The question here is at which pressure the mean nearest-neighbour distance of RbCl (rock salt) reaches 3.271 Å, within 0.004 Å. I answered it with MS2 calculations in GPAW 26.7.0. I could run the calculations only at the following settings: 0, 0.5, 1 and 1.5 GPa.

A first run at 0 GPa resulted in 3.302 Å.
The last result was too high, and because pressure usually brings the atoms closer together, the following run used 1 GPa. It returned 3.246 Å.
According to a linear estimate, the target lies at about 0.55 GPa. The run at 0.5 GPa, as close to this as the settings allow, gave 3.272 Å.
This falls within the tolerance, and the search was complete.